### Reaching a chosen volume per atom in Ta2Co (I4/mcm) by adjusting the share of Co replaced by Ni

This work finds, by PBE calculations with VASP 6.6.1, the share of Co replaced by Ni for which the volume per atom of Ta2Co (I4/mcm) equals 15.733 Å³ to within 0.008 Å³. Runs are available at 0, 25, 50, 75 and 100 % and at no intermediate values.

Initially, at 75 %, the value is 15.694 Å³. The value falls short of the target. Since a single run gives no direction, we try 25 % next, obtaining 15.602 Å³. Following a straight line through the latest pair of runs points to roughly 96 %. The calculation at 100 % returns 15.733 Å³. This value is within the tolerance, and the search stops here after three runs.